Find, among 8 oxygen vacancies in crystals that contain oxygen, one with a defect formation energy of 4.961 eV within 0.100 eV. Each candidate is calculated in turn with PBE in Quantum ESPRESSO.

From earlier calculations, the candidates have the following values of maximum shift of a host atom.

```
candidate   crystal structure                                     defect  max. shift of a host atom (Å)
CaSc2CO2               I4/mmm                O vacancy, cell of 29 atoms                           0.05
CaZrNb2O8                  C2  O vacancy (site 3 of 4), cell of 23 atoms                           0.27
In2CdO4                spinel                O vacancy, cell of 27 atoms                           0.35
ZrTi2Pb3O9               Pmm2  O vacancy (site 4 of 6), cell of 29 atoms                           0.23
BiSbAs2O10                P-1  O vacancy (site 3 of 5), cell of 27 atoms                           0.34
Rb2Hf2O5               P4/mmm  O vacancy (4-fold site), cell of 35 atoms                           0.18
Zr3HfO8                  Pmm2  O vacancy (site 3 of 6), cell of 23 atoms                           0.11
LaScSi2O7                  C2  O vacancy (site 2 of 4), cell of 32 atoms                           0.27
```

Use the trend found earlier for oxygen vacancies in crystals that contain oxygen: a larger maximum shift of a host atom mostly means a lower defect formation energy.

1. First, the O vacancy in CaSc2CO2. Its defect formation energy comes out as 6.154 eV.
2. Since the value is too high, the O vacancy in Rb2Hf2O5 follows, its maximum shift of a host atom being larger at 0.18 Å. It yields 6.138 eV.
3. To bring the value down, we choose a larger maximum shift of a host atom. The O vacancy in ZrTi2Pb3O9 has 0.23 Å and gives 4.904 eV.

The search ends here: this crystal is the one sought, after three runs.